We want the biaxial strain in the (001) plane that brings the volume per atom of TiTa5Si3C3 (Cm) to 13.338 Å³, allowing 0.010 Å³ either way. Calculations with PBEsol in the unnamed plane-wave code settle this. The settings we can compute are limited to -2.25, -1.5, -0.75 and 0 %.

The first run, at 0 %, gives 13.603 Å³. So far the result is too high. We know that stretching a crystal usually gives it more volume, and that points the search toward -1.5 %. The run with -1.5 % gave 13.420 Å³. Drawing a straight line through the last two results puts the target at about -2.17 %. We run at -2.25 %, the closest setting available, and get 13.334 Å³. This is close enough to the target of 13.338 Å³, and the search ends after three runs.